# Target minimum direct gap of ZnSe (zinc blende) and the biaxial strain in the (001) plane that yields it

For ZnSe (zinc blende), we vary the biaxial strain in the (001) plane until the minimum direct gap matches 2.19 eV within 0.02 eV. All runs use G0W0@PBEsol in VASP 6.6.1. Before computing these values, we optimize the structures with PBEsol. The available settings are limited to 0, +1.2, +2.4 and +3.6 %.

A first run at 0 % gives a value of 2.31 eV.
The result at the extreme setting exceeds the target, which leaves settings on a single side. Of these, +2.4 % is the next to run, and it returns 2.08 eV.
From a straight line through the two most recent runs, the target lies at roughly +1.3 %. At +1.2 %, the closest available setting, we find 2.20 eV.
This value is within the tolerance, which ends the search.